The aim is to find the strain along [010] under uniaxial stress at which TiO2 (C2/m) has an effective hole mass of 3.378 mₑ, within 0.020 mₑ. The effective hole mass is calculated with PBE in Quantum ESPRESSO 7.5. The settings at which a run can be performed are 0, +1.2, +2.4 and +3.6 %, and no intermediate values are available.

The search starts at +1.2 %, which gives 3.574 mₑ. Since the value is too high and its dependence on the setting is not yet known, a second run is made at +3.6 %. It gives 3.371 mₑ. This is within the tolerance of the target, and the search stops after two runs.